## Minimum direct gap of TlBr (zinc blende) as a function of pressure

This section searches for the pressure that gives TlBr (zinc blende) a minimum direct gap of 3.13 eV, with a tolerance of 0.03 eV. All runs use PBEsol, as implemented in the unnamed plane-wave code. The available settings are limited to -2, -1, 0, 1.8, 4.2, 9, 18 and 30 GPa.

A first calculation at 0 GPa gives 2.91 eV. Being below the target, this result alone does not show which way to move. A run at 4.2 GPa gives 2.37 eV. A linear estimate from the last two runs places the target near -1.7 GPa. The closest setting that can be run is -2 GPa, and it gives 3.22 eV. A straight line through the last two runs reaches the target at about -1.3 GPa. The nearest available setting is -1 GPa, which gives 3.07 eV. None of the available settings gives a result within the tolerance. The target 3.13 eV lies between the results of the neighbours -2 GPa and -1 GPa. The closer one is -1 GPa, at 3.07 eV. A linear estimate places the target at about -1.4 GPa.